**Finding the biaxial strain in the (0001) plane that gives GaAl3As4 (R3m) a chosen mean nearest-neighbour distance**

The task is to find the biaxial strain in the (0001) plane at which GaAl3As4 (R3m) has a mean nearest-neighbour distance of 2.425 Å, within 0.001 Å, using GFN1-xTB in tblite. Calculations are available only at -3, -2, -1 and 0 %.

Starting at -3 %, the value is 2.395 Å. The value so far is too low. Since stretching a crystal usually moves its atoms apart, the next setting is -1 %, which gives 2.417 Å. The last two runs, joined by a straight line, point to about -0.3 %. At 0 %, the nearest available setting, the value is 2.425 Å. That is close enough to 2.425 Å. The search needed three runs in all.

The following table gives every run in the sequence in which it was carried out.

```
strain (%),mean nearest-neighbour distance (Å)
-3,2.395
-1,2.417
0,2.425
```